## Finding the pressure that gives KLiTa2O6 (R32) the wanted density

Here we search for the pressure at which the density of KLiTa2O6 (R32) equals 6.851 g/cm³ to within 0.020 g/cm³, using SevenNet-0 in SevenNet. We can only run the calculation at 0, 2, 4 and 8 GPa.

The first run, at 8 GPa, gives 7.140 g/cm³. So far the result is too high. We know that pressure raises the density, and that points the search toward 4 GPa. The run with 4 GPa gave 6.956 g/cm³. Drawing a straight line through the last two results puts the target at about 1.7 GPa. We run at 2 GPa, the closest setting available, and get 6.858 g/cm³. That is inside the tolerance for a target of 6.851 g/cm³, so we stop after three runs.

For reference, here are all the runs described above, in the order we made them.

```
pressure (GPa)  density (g/cm³)
8                         7.140
4                         6.956
2                         6.858
```